We search 10 crystals of space group Pmn2_1 that contain phosphorus for one with a band gap of 0.262 eV to within 0.050 eV, running PBE calculations in Quantum ESPRESSO one candidate at a time.

Here are the candidates together with their known mean atomic mass.

| candidate | mean atomic mass (u) |
|---|---|
| Al2PCl | 30.1 |
| Al3AsP2 | 36.3 |
| GaInAsP | 72.6 |
| Ta2NbCrP4 | 78.8 |
| ScAlAsP | 44.5 |
| Ga2PCl | 51.5 |
| Li3PO4 | 14.5 |
| MnCo2WP2 | 69.8 |
| Ni2PI | 68.8 |
| Ga2SbP | 73.0 |

In earlier results for crystals of space group Pmn2_1 that contain phosphorus, mean atomic mass and band gap mostly move in opposite directions: a higher mean atomic mass tends to mean a smaller band gap.

Our first calculation is for Ta2NbCrP4, and it gives a band gap of 0.000 eV. The value falls short, so we look for a lower mean atomic mass. Ga2SbP has 73.0 u and gives 0.000 eV. Too low. We move to MnCo2WP2, whose mean atomic mass is lower at 69.8 u, and get 0.000 eV. Since the result is below the target, we pick a crystal with a lower mean atomic mass, namely Ni2PI (68.8 u). It gives 0.000 eV. That is too low, so the next candidate should have a lower mean atomic mass: Ga2PCl, with 51.5 u. It gives 0.221 eV. With this result within the tolerance, we have found our crystal after five runs in total.